We search 15 films that contain aluminium for one with an ionisation energy of 7.3 eV. A deviation of up to 0.1 eV is accepted. Each candidate is calculated in turn with r2SCAN+D3(BJ) in the unnamed code.

The following table lists the band gap of the candidates. Each value is taken from earlier calculations.

```
candidate,crystal structure,film,band gap (eV)
GaAlP2(110),I-42d,5.8 Å,0.8
Al2SbP(11-20),R3m,10.3 Å,0.7
Al3GaO6(11-20),R-3,9.8 Å,4.3
Y2ScAlO6(11-20),P-6m2,5.3 Å,3.5
Al2GaAsP2(010),Imm2,9.8 Å,1.2
GaAlN2(100),P-4m2,11.0 Å,2.5
AlN(11-20),P6_3/mmc,6.6 Å,2.6
ScAlO3(11-20),R3c,7.7 Å,4.3
ScAl2InN4(11-20),P3m1,5.0 Å,1.5
AlGa2P3(100),Imm2,11.7 Å,1.5
Al2GaInN4(100),I-4,11.3 Å,0.6
NbAlO4(010),Pbcn,5.6 Å,4.3
AlCuO2(10-10),P6_3/mmc,4.9 Å,1.7
Al2O3(10-11),R-3c,4.0 Å,4.2
AlGa2N3(110),–,"10 Å, Al at the surface",2.2
```

Earlier results for films that contain aluminium help here. In them, band gap and ionisation energy mostly increase together. The choice of candidate follows from this.

The search begins with AlCuO2(10-10), which gives 4.8 eV.

The value lies below the target. So the next candidate should have a larger band gap. We take Al3GaO6(11-20), whose band gap is 4.3 eV. The result is 8.0 eV.

By a straight line through the last two results, the target lies near a band gap of 3.7 eV. We take Y2ScAlO6(11-20), whose band gap of 3.5 eV is closest among those left. It gives 5.0 eV.

A linear estimate from the last two results points to a band gap of about 4.1 eV. The closest remaining candidate is Al2O3(10-11), with 4.2 eV. Its result is 7.3 eV.

The value meets the target of 7.3 eV. The search ends with this crystal.